Using LDA in Quantum ESPRESSO 7.5, I searched for the share of Al replaced by Sn at which AlP (wurtzite) has a maximum gap near the Fermi level of 0.797 eV, within 0.050 eV. The available runs are at 0, 5.56, 12.5 and 25 %, and computing at any other setting was not possible.

A first run at 12.5 % yields 1.061 eV. That is too high, and one run doesn't show which way to go, so the second run is at 25 %. It gives 0.797 eV. That matches 0.797 eV within tolerance, so the search is done.